Among 11 crystals of three elements, one is sought whose band gap is 3.66 eV within 0.20 eV. Calculations with PBEsol in GPAW are run on one candidate after another. The crystal structures were relaxed beforehand with PBE. For guidance, here is the known mean atomic mass of each candidate.

```
candidate         structure  mean atomic mass (u)
Al2SbP                  R3m                  51.7
VNi3N                 Pm-3m                  48.2
YCoPb5               P4/mmm                 169.1
ZrSi2O6                  C2                  27.0
TaVN2                 P-6m2                  65.0
Mg7ZnO8                P2/m                  22.7
Mg2SeS                P-4m2                  39.9
LiAuS2                   P1                  67.0
AlFeCo2              P4/mmm                  50.2
NaFeO2                 C2/m                  27.7
RbMgF3     cubic perovskite                  33.4
```

Among crystals of three elements, a higher mean atomic mass has mostly gone with a smaller band gap in earlier results. That guides the choice here.

First up is Al2SbP, with a band gap of 0.31 eV. Since the result is too low, we turn to Mg7ZnO8, which has a lower mean atomic mass (22.7 u). It gives 3.56 eV. Found it after two runs. The search ends.